The aim was to find the biaxial strain in the (100) plane for which the density of Ga3AsP2O12 (C2) equals 3.670 g/cm³ to within 0.005 g/cm³. To this end, PBEsol calculations were run with the unnamed plane-wave code. No runs can be carried out except at -0.8, 0, +0.8 and +1.6 %.

The search was started at 0 %. The result was 3.746 g/cm³. So far the result is too high. It is known that stretching a crystal usually lowers its density. Accordingly, +1.6 % is chosen as the next setting, and 3.672 g/cm³ is obtained. The target of 3.670 g/cm³ is thus met within the tolerance, and the search is ended after two runs.